We sought the crystal among 14 crystals that contain tantalum whose density of states near the Fermi level is 0.296 states/eV per atom, within 0.030 states/eV per atom. The density of states near the Fermi level was calculated for one candidate at a time with PBEsol in the unnamed plane-wave code. Each candidate is listed below with its known mean atomic mass.

| candidate | structure | mean atomic mass (u) |
|---|---|---|
| TaNbCN | R3m | 75.0 |
| TaCrN | P4/nmm | 82.3 |
| Ta2RuW | P4/mmm | 161.7 |
| TaMo3N4 | P-3m1 | 65.6 |
| Zr3TaC4 | Pm-3m | 62.8 |
| TiTa2Al | P4/mmm | 109.2 |
| TaNbB2 | P-6m2 | 73.9 |
| Ta2Mo3 | I4/mmm | 129.9 |
| ZrTa2MoSi2 | Fmm2 | 100.9 |
| Ta2Ag | CdI2 type | 156.6 |
| Ta3In | P4/mmm | 164.4 |
| Ta3Pb | Pm-3n | 187.5 |
| Ta4NbC5 | P-6m2 | 87.7 |
| Ta2VWC2 | P3m1 | 103.5 |

Among crystals that contain tantalum, a higher mean atomic mass mostly goes with a higher density of states near the Fermi level, according to earlier results. We use this to guide the search. For the first candidate, TaCrN, the density of states near the Fermi level came out as 0.354 states/eV per atom. With the result above the target, we turned to TaNbB2, whose mean atomic mass of 73.9 u is lower. It yielded 0.152 states/eV per atom. From the last two results, a linear estimate puts the target at a mean atomic mass of roughly 79.9 u. Among those left, TaNbCN is nearest with 75.0 u. It yielded 0.295 states/eV per atom. It is therefore the crystal that was looked for. The search required three runs.